### Candidates among crystals that contain phosphorus for a required minimum direct gap

Among 11 crystals that contain phosphorus, the one with a minimum direct gap of 0.67 eV, within 0.05 eV, was sought. The minimum direct gap was calculated for one candidate at a time with PW91 in FLEUR MaX-R8.1. The geometries were taken from an earlier relaxation with PBE.

For all candidates, the mean atomic mass is known in advance, as listed below.

```json
[
  {"candidate": "Mg4PCl5 (P-62m)", "mean atomic mass (u)": 30.5},
  {"candidate": "GaP (zinc blende)", "mean atomic mass (u)": 50.3},
  {"candidate": "InP (wurtzite)", "mean atomic mass (u)": 72.9},
  {"candidate": "GaAlP2 (P-4m2)", "mean atomic mass (u)": 39.7},
  {"candidate": "Ga2AsP (R3m)", "mean atomic mass (u)": 61.3},
  {"candidate": "Al2GaInP4 (P-4m2)", "mean atomic mass (u)": 45.3},
  {"candidate": "In5AsP4 (I-4m2)", "mean atomic mass (u)": 77.3},
  {"candidate": "Al4GaP5 (I-4m2)", "mean atomic mass (u)": 33.3},
  {"candidate": "AlGa2AsP2 (P3m1)", "mean atomic mass (u)": 50.5},
  {"candidate": "Al2GaP2N (I-4m2)", "mean atomic mass (u)": 33.3},
  {"candidate": "AlBP2 (P-4m2)", "mean atomic mass (u)": 24.9}
]
```

For crystals that contain phosphorus, earlier results indicate that the minimum direct gap is mostly smaller where the mean atomic mass is higher. This was taken into account when the candidates were chosen. For In5AsP4, the first candidate, the calculation gave 0.16 eV. As the value fell short of the target, Ga2AsP, whose mean atomic mass is lower at 61.3 u, was calculated next and gave 0.66 eV. This crystal was therefore identified as the one sought, after two runs.